Target: a work function of 4.21 eV, within 0.01 eV, for HfSiTe (P4/nmm). Setting varied: thickness of a film with (100) faces. Method: PBE in VASP 6.6.1. No setting other than 3.7, 5.5, 7.3 and 9.1 Å can be run.

At 7.3 Å, the first run yields 4.29 eV.
Above the target, and with one run the way to go is unclear. The run at 5.5 Å gives 4.32 eV.
The step took the value away from the target. Going to 9.1 Å instead gives 4.21 eV.
That result meets the target of 4.21 eV within the tolerance. The search stops after three runs.

The table gives every run from this text, in order of execution.

| thickness (Å) | work function (eV) |
|---|---|
| 7.3 | 4.29 |
| 5.5 | 4.32 |
| 9.1 | 4.21 |